### Locating a prescribed band gap within a set of crystals that contain chlorine

The question is which of 11 crystals that contain chlorine has a band gap of 3.4 eV, to within 0.2 eV. Candidates are calculated one after the other with PBEsol in VASP. The starting point is the volume per atom of each candidate, taken from earlier calculations. The table lists them.

```json
[
  {"candidate": "AgCl", "structure": "CsCl type", "volume per atom (Å³)": 18.48},
  {"candidate": "LiCl", "structure": "I4/mmm", "volume per atom (Å³)": 19.89},
  {"candidate": "KCl", "structure": "P6_3/mmc", "volume per atom (Å³)": 37.80},
  {"candidate": "CsCl", "structure": "CsCl type", "volume per atom (Å³)": 33.75},
  {"candidate": "KCl", "structure": "NiAs type", "volume per atom (Å³)": 30.67},
  {"candidate": "Cu2GeCl4", "structure": "I4/mmm", "volume per atom (Å³)": 21.59},
  {"candidate": "Mg2NCl", "structure": "R-3m", "volume per atom (Å³)": 13.84},
  {"candidate": "ScGaCl6", "structure": "R-3", "volume per atom (Å³)": 29.78},
  {"candidate": "NaCl3", "structure": "Pm-3n", "volume per atom (Å³)": 19.70},
  {"candidate": "KCl", "structure": "zinc blende", "volume per atom (Å³)": 42.21},
  {"candidate": "HCl", "structure": "rock salt", "volume per atom (Å³)": 11.07}
]
```

Earlier results for crystals that contain chlorine show that a larger volume per atom mostly goes with a larger band gap. This trend guides the choice of candidates.

AgCl is calculated first. The result is 0.5 eV.

The value falls short of the target, so the search moves to a larger volume per atom. The next candidate, ScGaCl6, has 29.78 Å³. It yields 3.3 eV.

This is the crystal that was looked for. No further candidate needs to be examined.